At what biaxial strain in the (100) plane does the density of VW4Si10 (I4/mmm) come to 8.627 g/cm³, within 0.020 g/cm³? The runs below, done with PBE in VASP 6.6.1, answer this. Keep in mind that we can run it at -1, 0, +1 and +2 %, and at no other setting.

The first setting tried was 0 %, and it gave 8.742 g/cm³. The value so far is too high. Since stretching a crystal usually lowers its density, the next setting belongs on the side that corrects this, so I tried +1 %, which gives 8.626 g/cm³. This result is close enough to 8.627 g/cm³, so no further runs are needed. The search took two runs in total.